A target volume per atom among crystals of four elements

Which of 9 crystals of four elements reaches a volume per atom of 31.28 Å³, within 1.00 Å³? To answer this, the volume per atom is computed with PBE in VASP for one candidate at a time. The following table lists the known mean atomic mass of each candidate.

| candidate | mean atomic mass (u) |
|---|---|
| MnFeNi4Pd2 (P-4m2) | 69.80 |
| Cs6CdNiO2 (P-6m2) | 100.06 |
| CoPtRu2Si8 (P4mm) | 56.74 |
| LiAlPb2O6 (P4/mmm) | 54.43 |
| LiMnAsO4 (I-4) | 28.69 |
| NaGaBiI (P6_3mc) | 107.15 |
| Al3Ga2InSb6 (P31m) | 88.81 |
| AlGa3Au2P6 (Cm) | 67.99 |
| Sm6Mg2AlFe3 (P6_3cm) | 95.44 |

The choice is guided by earlier results for crystals of four elements, where the volume per atom is mostly larger when the mean atomic mass is higher.

1. Beginning with CoPtRu2Si8, the workflow obtains a volume per atom of 14.82 Å³.
2. This is too low, so the next candidate should have a higher mean atomic mass. The choice is Al3Ga2InSb6, whose mean atomic mass is 88.81 u, and it gives 31.08 Å³.

Since the result lies within the tolerance around the target of 31.28 Å³, this crystal is the one sought, and the search is complete.